At which biaxial strain in the (0001) plane does the volume per atom of ZnO (wurtzite) come to 12.01 Å³, within 0.03 Å³? This was determined from WC calculations in SIESTA. Only the settings -3, -1.5, 0, +1.5 and +3 % are accessible in the present set of runs.

The first run, at −3 %, gives 11.54 Å³. At this stage the result was too low. It is known that stretching a crystal usually gives it more volume, so 0 % was chosen next, giving 11.89 Å³.

The linear estimate from the last two runs is about +1.0 %. Choosing the nearest setting, +1.5 %, gives 12.01 Å³. The result agrees with the target of 12.01 Å³ within the tolerance, so the search stopped here.